**Which of the crystals of three elements has the wanted volume per atom?**

Out of 12 crystals of three elements, which one has a volume per atom of 20.0 Å³ (within 0.5 Å³)? To find out, we calculated the volume per atom for the candidates one after the other, using PBE in CP2K 2026.2. For every candidate the mean atomic mass is already known, and we list it here.

| candidate | structure | mean atomic mass (u) |
|---|---|---|
| Cu7AgO4 | P2/m | 51.4 |
| TaSO | Cmmm | 76.3 |
| Ti4SiGe3 | Pmm2 | 54.7 |
| Si5GeSn2 | R3m | 56.3 |
| CdCoO2 | P4/mmm | 50.8 |
| BaTiS3 | P4mm | 56.3 |
| YTaO4 | C2/c | 55.6 |
| Zn3HgSe4 | P3m1 | 89.1 |
| BaSrO2 | P4/mmm | 64.2 |
| YNbO4 | P-4m2 | 41.0 |
| Li2TiTa | Pmm2 | 60.7 |
| PtSi3P2 | P1 | 56.9 |

To pick candidates, we used a trend from earlier results for crystals of three elements. There, a higher mean atomic mass mostly comes with a larger volume per atom.

1. We started with Cu7AgO4, which gives 14.1 Å³.
2. This is lower than we want, so we went to BaSrO2, whose mean atomic mass of 64.2 u is higher. We get 20.3 Å³.

So this is the crystal we were looking for.